Calculations with SevenNet-l3i5 in SevenNet are used to find which of 15 crystals that contain gallium has a maximum zone-centre phonon frequency without LO shift of 637.31 cm⁻¹. Candidates are taken one by one, and a deviation of up to 20.00 cm⁻¹ is accepted. Known values of the volume per atom, from earlier calculations, are listed for each candidate below.

| candidate | volume per atom (Å³) |
|---|---|
| GaInBN3 (P3m1) | 11.2 |
| Al4GaBi3O12 (R3) | 10.9 |
| Li2AlGaO4 (C2/m) | 8.8 |
| YSc6GaN8 (Pm) | 11.8 |
| Al2Ga3AsP4 (R3m) | 21.3 |
| Ga2Pt3Sn2 (Cm) | 19.6 |
| Al3Ga2Sb2N3 (R3m) | 17.0 |
| GaInCu2O4 (P-3m1) | 12.7 |
| ScGa2InSe6 (P-3m1) | 26.2 |
| AlGaSb2N4 (Pm) | 15.0 |
| GaN (wurtzite) | 11.7 |
| AlGa6As5P2 (Cm) | 22.8 |
| ScGa3Cu4O8 (P-3m1) | 11.8 |
| Al2GaSbAs2 (I-4m2) | 26.1 |
| YAl2GaN4 (P2/m) | 10.3 |

In crystals that contain gallium, as earlier results show, the maximum zone-centre phonon frequency without LO shift mostly falls as the volume per atom rises: a larger volume per atom goes with a lower maximum zone-centre phonon frequency without LO shift. This guides the search.

1. First comes YSc6GaN8, with a maximum zone-centre phonon frequency without LO shift of 664.99 cm⁻¹.
2. Since the value is too high, GaInCu2O4 is chosen next for its larger volume per atom, 12.7 Å³. It gives 692.45 cm⁻¹.
3. Contrary to the rule of thumb, GaInCu2O4 takes the value away from the target. So the volume per atom does not settle everything. The search proceeds. Since the value is too high, AlGaSb2N4 is chosen next for its larger volume per atom, 15.0 Å³. It gives 720.32 cm⁻¹.
4. For AlGaSb2N4 the value went the wrong way, contrary to the rule of thumb. The volume per atom alone does not decide the outcome, and the search continues. Since the value is too high, Al3Ga2Sb2N3 is chosen next for its larger volume per atom, 17.0 Å³. It gives 648.92 cm⁻¹.

This crystal is the one that was looked for, and the search ends after four runs.